# Finding the biaxial strain in the (010) plane that gives Ge2SeS (Pmn2_1) the wanted band gap

For Ge2SeS (Pmn2_1), the band gap should come to 0.50 eV, within 0.04 eV, and the task is to find the biaxial strain in the (010) plane that does this. Calculations are made with SCAN in VASP. Before these calculations, all structures were relaxed with rev-vdW-DF2. The calculations can be set up at -1.6, -0.8, 0, +0.8 and +1.6 %, and at no other settings.

The first run, at 0 %, gives 0.91 eV. This is above the target. To see how the value responds, I run at −1.6 % as well and get 0.51 eV. With this result inside the tolerance, the search is complete after two runs.